Picking one of the crystals of space group P-3m1 that contain fluorine by its transverse speed of sound

Which of 8 crystals of space group P-3m1 that contain fluorine has a transverse speed of sound of 1.77 km/s, within 0.06 km/s? We calculate the transverse speed of sound with PET-MAD-S 1.6 in UPET 0.3.1, one candidate at a time.

From earlier calculations, we already know the volume per atom of each candidate. The table below lists these values.

| candidate | volume per atom (Å³) |
|---|---|
| AlIn2F9 | 15.473 |
| Al2InF9 | 13.498 |
| Ca2MgF6 | 12.301 |
| Ca2NF | 15.574 |
| K3Mg2CdF9 | 13.825 |
| CsRbZrF6 | 18.446 |
| RbKZrF6 | 16.467 |
| Rb4TiPtF12 | 16.058 |

Earlier results show that, for crystals of space group P-3m1 that contain fluorine, the transverse speed of sound is mostly lower where the volume per atom is larger. This is the rule we use to pick candidates.

First up is Ca2NF. Its transverse speed of sound is 3.12 km/s.

Too high. The next candidate should have a larger volume per atom, so we pick CsRbZrF6, with 18.446 Å³, and get 1.78 km/s.

With that, this crystal meets the target of 1.77 km/s, and no further candidates need checking.